### Finding the pressure that gives MoTe2O9 (P-3m1) the volume per atom we want

At which pressure does MoTe2O9 (P-3m1) reach a volume per atom of 13.47 Å³, within 0.05 Å³? We answer that by running PBE calculations in VASP. We can only run it at 0, 5, 10 and 15 GPa, so those are the settings to pick from.

Our first run is at 0 GPa, and it comes out at 13.83 Å³.

So far the result is too high. The physics helps here: pressure lowers the volume per atom. Following that, we pick 5 GPa, which comes out at 13.48 Å³.

That lands inside the tolerance around the target of 13.47 Å³, so we stop.